**Finding the biaxial strain in the (100) plane that gives ScAl2InN4 (Pm) a chosen band gap**

Our task is to find the biaxial strain in the (100) plane for which the band gap of ScAl2InN4 (Pm) comes to 2.08 eV, allowing a deviation of 0.01 eV. The calculations are done with PBEsol in GPAW. The available settings are 0, +0.5, +1 and +1.5 %. Any answer therefore has to be one of these values.

The first run, at 0 %, gives 2.21 eV. With the starting setting at one extreme and its result too high, the remaining options all lay in one direction. Following that direction, +0.5 % was run next and gave 2.15 eV. A linear estimate from the last two runs puts the target at roughly +1.08 %. The nearest setting available is +1 %, and the run there yields 2.08 eV. That is close enough to the target of 2.08 eV, and no further runs were needed. In total the search took three runs.